The aim is to find, among 10 crystals of two elements, one with a density of 9.8 g/cm³, within 0.5 g/cm³. Candidates are calculated one by one with r2SCAN+rVV10 in the unnamed plane-wave code. Each candidate's mean atomic mass, known beforehand, is given below.

```
candidate,structure,mean atomic mass (u)
Pd2Si,P-62m,80.3
W2N,P-31m,127.2
BiBr3,P2_1/c,112.2
V7Fe,I4/mmm,51.6
Nb3Ni,Pm-3n,84.4
AlRh,WC type,64.9
Pt2Si,P-62m,139.4
CrBr2,C2/m,70.6
Al3Co,P6_3/mmc,35.0
In2O3,R-3c,55.5
```

In earlier results for crystals of two elements, mean atomic mass and density mostly rise together. A candidate with a higher mean atomic mass is therefore expected to have a higher density.

For Al3Co, the first candidate, the density comes out as 4.2 g/cm³. Since the value is too low, Pd2Si is tried next for its higher mean atomic mass of 80.3 u. It gives 9.5 g/cm³. Pd2Si meets the target with 9.5 g/cm³, after two runs.